**Finding the biaxial strain in the (100) plane that sets the volume per atom of BaSn2PbO6 (Amm2)**

The goal is a volume per atom of 13.1 Å³ for BaSn2PbO6 (Amm2), within 0.1 Å³. We vary the biaxial strain in the (100) plane and calculate with PBEsol in ABINIT 10.8.3. Calculations are available only at -4.5, -3, -1.5 and 0 %.

At -1.5 %, the result is 13.7 Å³. The value so far is too high. Since stretching a crystal usually gives it more volume, the next run uses -4.5 %. It gives 13.1 Å³. The target is reached at -4.5 %, with 13.1 Å³. In total, we made two runs.